## Selection by ionisation energy within a set of films that contain boron

This search covers 12 films that contain boron. The target is an ionisation energy of 4.7 eV, within 0.1 eV. LDA calculations in VASP are run for one candidate at a time. All calculations start from structures that PBE had already relaxed. The candidates and their band gaps, known from earlier calculations, are shown in the table below.

```
candidate      crystal structure                     film  band gap (eV)
BP(10-10)               wurtzite                    8.3 Å          0.656
LiGeBO4(100)                 I-4                    6.8 Å          3.275
B2PN(11-20)                  R3m                    7.3 Å          0.148
AlB2N3(100)                 Imm2                    8.2 Å          2.341
LaBO3(010)                P2_1/m                   10.3 Å          3.669
B7As2P5(110)                   –  11 Å, As at the surface          0.250
Ca3BN3(110)               P4/mmm                    5.1 Å          0.873
AlBN2(11-20)                P3m1                    8.6 Å          2.677
LiBC(11-20)             P6_3/mmc                    6.9 Å          1.034
AlBAs2(11-20)                R3m                   16.7 Å          0.223
B7P5N2(110)                    –   11 Å, N at the surface          0.317
BN(110)              zinc blende                   12.8 Å          2.386
```

Earlier results for films that contain boron show that those with a larger band gap mostly have a higher ionisation energy. This trend guides the choice of candidates. First, Ca3BN3(110) is calculated. The result is 3.2 eV. The target is higher than this result. A candidate with a larger band gap is therefore chosen. BN(110), at 2.386 eV, gives 7.0 eV. The value is above the target. The next candidate needs a smaller band gap. LiBC(11-20) has 1.034 eV and gives 4.7 eV. This matches the target of 4.7 eV within the tolerance. It is the crystal that was sought.